Which of 8 crystals that contain silver has a minimum optical phonon frequency of 20.8 cm⁻¹ within 3.0 cm⁻¹? Minimum optical phonon frequency is calculated one candidate at a time with r2SCAN in the unnamed plane-wave code.

Known volumes per atom of the candidates, taken from earlier calculations, are listed below.

| candidate | structure | volume per atom (Å³) |
|---|---|---|
| Ag3Sn | Pmmn | 18.8 |
| Ag2SnTe3 | Cmc2_1 | 33.7 |
| CuAgBr2 | P3m1 | 25.9 |
| VAg3O4 | C2/c | 14.4 |
| AgMo3 | Pm-3n | 15.8 |
| GaAg3 | Cu3Au type | 16.9 |
| CuAg2C3S3N3 | Cm | 20.5 |
| ZrAg | P4/nmm | 20.0 |

Earlier results for crystals that contain silver show that a larger volume per atom mostly goes with a lower minimum optical phonon frequency. This guides the choice of candidates.

Starting with CuAg2C3S3N3: minimum optical phonon frequency 31.8 cm⁻¹.

Above the target, so a larger volume per atom is tried next. CuAgBr2, at 25.9 Å³, gives 20.1 cm⁻¹.

This crystal is the one looked for, and the search ends here.